Among 13 crystals of space group P4/mmm, one is sought whose maximum zone-centre phonon frequency without LO shift equals 145.5 cm⁻¹ within 30.0 cm⁻¹. Each candidate is calculated in turn with r2SCAN in the unnamed plane-wave code.

Each candidate's mean atomic mass is known beforehand and appears in the following table.

```
candidate,mean atomic mass (u)
In2Rh,111
AgAu,152
CaPd5Se,93
Ca2HfTiO6,40
TiVC2,31
Al5CuRuW,60
Ba2HfTiO6,60
Ba2AlSbO6,52
Zr2TiTaN4,58
Sr2HfTiO6,50
NbCu2Ir,103
La2CdCu,113
Eu2TeS,116
```

In earlier results for crystals of space group P4/mmm, those with a higher mean atomic mass mostly had a lower maximum zone-centre phonon frequency without LO shift. The search relies on this trend when choosing candidates.

The first calculation is made for Ba2HfTiO6 and yields 706.7 cm⁻¹. This is too high, so the next candidate should have a higher mean atomic mass: AgAu, with 152 u. It gives 151.9 cm⁻¹. This crystal meets the target of 145.5 cm⁻¹ within the tolerance, and the search ends after two runs.